At which pressure does K2Te (antifluorite) have an elastic constant C11 of 34.58 GPa? A deviation of up to 0.80 GPa is accepted. The search uses PBEsol calculations run in Quantum ESPRESSO. The set of accessible settings is limited to 0, 1.5, 3 and 4.5 GPa.

Run 1: 0 GPa. Result: 24.19 GPa. Step one took the extreme setting. The value came out too low. This leaves settings on a single side. 3 GPa is chosen next. The result is 35.04 GPa.

This lies within the tolerance. The search ends after two runs. Interpolation between the runs places the exact value of 34.58 GPa at about 2.87 GPa.